Calculations with GFN1-xTB in tblite were used to determine the biaxial strain in the (100) plane at which the mean nearest-neighbour distance of AlGa3O6 (Cm) reaches 1.861 Å, within 0.001 Å. No settings other than -2.4, -1.6, -0.8 and 0 % were considered in the calculations.

A first run is made at -0.8 %. It gives 1.864 Å.

The next run used -2.4 %, which gave 1.857 Å. This setting was chosen on the side indicated by physics, since stretching a crystal usually moves its atoms apart and the preceding value was too high.

A straight line through the last two runs reaches the target at about -1.49 %. The nearest available setting is -1.6 %, which gives 1.861 Å.

The target 1.861 Å is thereby reached within the tolerance, and no further runs were made.

The runs are summarized in the following table in the order in which they were made.

```
strain (%),mean nearest-neighbour distance (Å)
-0.8,1.864
-2.4,1.857
-1.6,1.861
```